Calculations with PBE in Quantum ESPRESSO were used to find at which pressure the Fermi velocity of Ti (hcp) came to 2.805 ×10⁵ m/s, within 0.010 ×10⁵ m/s. At no setting other than 0, 4, 8, 12 and 16 GPa was a run possible.

The first run, at 0 GPa, gave 2.715 ×10⁵ m/s. The value from the first run was too low, and that run had already used a setting at the limit of the range. This left settings on one side only. The run with 4 GPa gave 2.776 ×10⁵ m/s. The last step had gone the right way but not far enough, so the next run was made further on, at 8 GPa. It gave 2.828 ×10⁵ m/s. The results for the neighbouring settings 4 GPa and 8 GPa lay on either side of 2.805 ×10⁵ m/s, and both were outside the tolerance. The closest was 2.828 ×10⁵ m/s, obtained with 8 GPa. Interpolating linearly between the two results gave about 6.2 GPa for the target.